# Tuning the band gap of WBi2O6 (Aea2) by strain along [001] under uniaxial stress

For WBi2O6 (Aea2), we want the strain along [001] under uniaxial stress at which its band gap equals 3.52 eV within 0.01 eV. Runs with HSE06@PBE in GPAW settle this. All structures used here had first been relaxed with PBEsol. Calculations were possible only at -1.6, -0.8, 0, +0.8 and +1.6 %.

Starting with 0 %, we get 3.38 eV. Since the value is too low and one run leaves the direction open, we add a run at -1.6 %, giving 3.23 eV. A straight line through the last two runs reaches the target at about +1.49 %. The nearest available setting is +1.6 %, which gives 3.52 eV. With this result inside the tolerance, we can stop the search.